**Locating a crystal with a given shear modulus among crystals of space group P4/mmm that contain tin**

Which of 11 crystals of space group P4/mmm that contain tin has a shear modulus of 72 GPa, to within 4 GPa? The shear modulus is calculated for one candidate at a time, with PBEsol in the unnamed plane-wave code.

From previous calculations we already know the formation energy of each candidate. These values are collected in the following table.

| candidate | formation energy (eV/atom) |
|---|---|
| NiPd2Sn | -0.40 |
| NiPdSn4 | -0.33 |
| SrTi2SnO6 | -2.77 |
| Ti2SnPbO6 | -2.32 |
| AuPdSn4 | -0.29 |
| AgAu2Sn | -0.10 |
| CaSn3Se2S2 | -0.86 |
| Ba3ZrSn2O9 | -2.67 |
| CoAuSn4 | -0.13 |
| InCuSn2 | 0.20 |
| Ba2ZrSnO6 | -2.85 |

Earlier results for crystals of space group P4/mmm that contain tin show that those with a higher formation energy mostly have a lower shear modulus, and we use this to guide the choice.

We start with Ba2ZrSnO6. Its shear modulus is calculated to be 97 GPa.

To bring the value down, we pick a crystal with a higher formation energy: Ti2SnPbO6, at -2.32 eV/atom. This gives 96 GPa.

The result is above the target, so we move to a crystal with a higher formation energy. We choose NiPd2Sn (-0.40 eV/atom), which gives 73 GPa.

This crystal meets the requirement, so no further candidates need to be checked.